The Poisson's ratio of Ge (diamond) is to be brought to 0.1974, within 0.0003, by a suitable choice of share of Ge replaced by Si. The calculations use r2SCAN in the unnamed plane-wave code. Only the settings 0, 37.5, 50, 87.5 and 100 % are available for runs.

The first run, at 0 %, gives 0.1925. A result below the target from the first run, made at an extreme setting, leaves only one side of the range to explore. The search therefore moves to 50 %, where the value is 0.1976. The result lies within the tolerance, and the search stops here. Between the runs, the value would equal 0.1974 at roughly 48.0 %.